## Finding the right pressure for a chosen mean nearest-neighbour distance in ScNbO4 (P-4m2)

At which pressure does the mean nearest-neighbour distance of ScNbO4 (P-4m2) reach 2.0204 Å, give or take 0.0005 Å? Calculations with PET-OMat-S in UPET 0.3.1 can answer that. Results can be obtained for 0, 3, 6 and 9 GPa and nothing in between.

A first calculation at 9 GPa yields 2.0175 Å. Physics gives a clear hint here, since pressure usually brings the atoms closer together. As the value so far is too low, the next step is 6 GPa, which yields 2.0206 Å. This meets the target of 2.0204 Å within the tolerance, so no further runs are needed. In all, the search took two runs.